Finding a crystal with a given lattice parameter a among crystals with the cubic perovskite structure

Which of 8 crystals with the cubic perovskite structure has a lattice parameter a of 3.938 Å, within 0.008 Å? The lattice parameter a is calculated for one candidate at a time with r2SCAN+SOC in the unnamed code.

The following table gives the mean atomic mass, already known, for each candidate.

| candidate | mean atomic mass (u) |
|---|---|
| CsSnI3 | 126 |
| BaSnO3 | 61 |
| NaTaO3 | 50 |
| SrHfO3 | 63 |
| SrTaO3 | 63 |
| AlBiO3 | 57 |
| CaHfO3 | 53 |
| HfPbO3 | 87 |

Among crystals with the cubic perovskite structure, a higher mean atomic mass has mostly gone with a larger lattice parameter a in earlier results, and the search uses this. The search starts with CsSnI3, which yields 6.245 Å. This is too high, so the next candidate has a lower mean atomic mass: CaHfO3, at 53 u. It gives 4.080 Å. The last result is above the target, so NaTaO3 follows, whose mean atomic mass of 50 u is lower. It yields 3.943 Å. This is the crystal the search was looking for. It took three runs.